Search over share of Na replaced by Li for a target volume per atom of Na (bcc)

The question addressed is at which share of Na replaced by Li the volume per atom of Na (bcc) reaches 31.8 Å³, within 0.8 Å³. This is answered by r2SCAN calculations in GPAW. The choice of setting is confined to 0, 37.5, 87.5 and 100 %, as runs cannot be performed anywhere else.

A first run was made at 100 %, giving 21.2 Å³.

As the value from the first run, made at the edge of the available settings, was too low, only settings on one side are left to be considered. The run with 87.5 % gives 23.2 Å³.

Drawing a straight line through the last two results gives about 34 % for the target. At 37.5 %, the nearest setting available, 31.6 Å³ was found.

The tolerance is met, so the search is ended here.